# The biaxial strain in the (0001) plane at which Nb2CN (R-3m) reaches a given volume per atom

This part of the data set asks at which biaxial strain in the (0001) plane the volume per atom of Nb2CN (R-3m) reaches 11.15 Å³, within 0.01 Å³. The answer comes from calculations with SevenNet-l3i5 in SevenNet. Calculations exist at -2.25, -1.5, -0.75 and 0 %. Settings in between were not run.

At 0 %, the first calculation gives 11.23 Å³. Because stretching a crystal usually gives it more volume, a value that is too high tells us which side to search next. The next setting is −1.5 %, with a result of 11.08 Å³. From a straight line through the last two points, the target lies at about −0.80 %. The run at −0.75 %, which is closest to that, gives 11.15 Å³. This is within the tolerance, so the search ends at −0.75 % with 11.15 Å³, after three runs in total.